**Screening crystals of space group P-31m for a specified elastic constant C12**

The aim is to find, among 8 crystals of space group P-31m, one with an elastic constant C12 of 109.3 GPa, within 3.0 GPa. Candidates are calculated one by one with PBE in VASP. From earlier calculations, the mean nearest-neighbour distance values are as follows.

```
candidate  mean nearest-neighbour distance (Å)
MnAs2O6                                 1.9084
CdAs2O6                                 1.9209
Li2SnF6                                 2.0207
SrAs2O6                                 1.9458
PbSb2O6                                 2.0889
PdAs2O6                                 1.9145
Hg2SnF6                                 2.3668
PbAs2O6                                 1.9516
```

For crystals of space group P-31m, previous results link a larger mean nearest-neighbour distance to a lower elastic constant C12 in most cases, which informs the next choice.

For SrAs2O6, the first candidate, the elastic constant C12 comes out as 98.6 GPa. Too low. The next choice is MnAs2O6, whose mean nearest-neighbour distance is smaller at 1.9084 Å. It yields 134.4 GPa. From the last two points, a linear estimate points to a mean nearest-neighbour distance of roughly 1.9346 Å. CdAs2O6, with 1.9209 Å, is the nearest candidate left. Its result is 127.5 GPa. Outcome: none. Interval for the mean nearest-neighbour distance, from the results and the search rule: 1.9209 Å to 1.9458 Å. Untried candidates in that interval: none. Closest result: SrAs2O6, 98.6 GPa.